A worked example: setting the density of WMoN2 (P3m1) through the biaxial strain in the (0001) plane

Our question concerns WMoN2 (P3m1): for which biaxial strain in the (0001) plane is its density equal to 12.969 g/cm³, within a tolerance of 0.060 g/cm³? We answer it by calculation, using VASP with PBE. Only the settings -4.5, -3, -1.5 and 0 % are available for the calculations.

A first calculation is made at 0 %. The result is 12.516 g/cm³. The value so far is too low. We know that stretching a crystal usually lowers its density, so the next setting to try is -1.5 %. It gives 12.792 g/cm³. Assuming a straight line through the two most recent points, we expect the target at about -2.5 %. The run at -3 %, the nearest available setting, gives 13.079 g/cm³. The results for -3 % and -1.5 % bracket the target of 12.969 g/cm³, and there is no setting between them. Neither result lies within the tolerance. The best we can report is -3 %, which gives 13.079 g/cm³, together with a linear estimate of about -2.4 % for the setting that would meet the target.

For reference, every run from the preceding steps is collected in the following table, in the order of execution.

| strain (%) | density (g/cm³) |
|---|---|
| 0 | 12.516 |
| -1.5 | 12.792 |
| -3 | 13.079 |